Problem: which of the 13 crystals that contain barium has a minimum direct gap of 2.13 eV, to within 0.20 eV? The minimum direct gap is calculated with PBE0@PBE in GPAW 26.7.0, one candidate at a time. The crystal structures had previously been relaxed with PBE.

For every candidate the mean atomic mass is known in advance:

```
candidate   structure  mean atomic mass (u)
BaCaZr2O6      P4/mmm                    46
Ba4HfO6          R-3c                    75
BaBPF10         P-62m                    28
BaCaYTaO6       F-43m                    54
Ba2LaNbS6        C2/m                    70
BaHgPbSe3         P-6                   130
BaMg2Sb2        P-3m1                    86
BaCaZr2O6        P4mm                    46
Ba2SbPO6        Fm-3m                    52
Ba2LaNbSe6       C2/m                    98
Ba2Hf2SO5        Pmmm                    74
Ba3SrO4         Pm-3m                    70
BaSrHf2O6      P4/mmm                    68
```

Among crystals that contain barium, a higher mean atomic mass has mostly gone with a smaller minimum direct gap in earlier results, and we use this to choose.

1. Candidate 1 is BaSrHf2O6, with a minimum direct gap of 6.39 eV.
2. The value is too high. Moving to a higher mean atomic mass, BaHgPbSe3 (130 u) gives 2.23 eV.

That is close enough to the target, so this crystal is the answer.